Finding the biaxial strain in the (11-20) plane that gives BN (wurtzite) the wanted density

We look for the biaxial strain in the (11-20) plane that gives BN (wurtzite) a density of 3.585 g/cm³, within 0.010 g/cm³. Each run is a GFN1-xTB calculation in tblite 0.8.0. You can run the calculation at -1.6, -0.8, 0, +0.8 and +1.6 %, but at no other setting.

Run 1 is at 0 %. We get 3.488 g/cm³.
So far the result is too low. We use a known fact here: stretching a crystal usually lowers its density. This points to -0.8 %, which gives 3.537 g/cm³.
We draw a straight line through the last two results. It meets the target at about -1.58 %. We run at -1.6 %, the closest setting we have, and get 3.586 g/cm³.
That meets the target of 3.585 g/cm³. No more runs are needed.